The mean nearest-neighbour distance of Ti2Al12WMo (I4/mmm) is to reach 2.66 Å, within 0.01 Å, by a suitable choice of biaxial strain in the (001) plane. Calculations with PBEsol in VASP 6.6.1 find it. We may compute the crystal at -3, -2, -1 and 0 % and at no other setting.

A first run at 0 % yields 2.68 Å. With the value too high and given that stretching a crystal usually moves its atoms apart, the search moves to −2 %. Result: 2.63 Å.

By a straight line through the last two runs, the target lies at about −0.8 %. Running −1 %, the closest available, yields 2.65 Å. The run at −1 % gives 2.65 Å, close enough to 2.66 Å. That ends the search after three runs.

The runs are listed below in the order in which they were made.

| strain (%) | mean nearest-neighbour distance (Å) |
|---|---|
| 0 | 2.68 |
| −2 | 2.63 |
| −1 | 2.65 |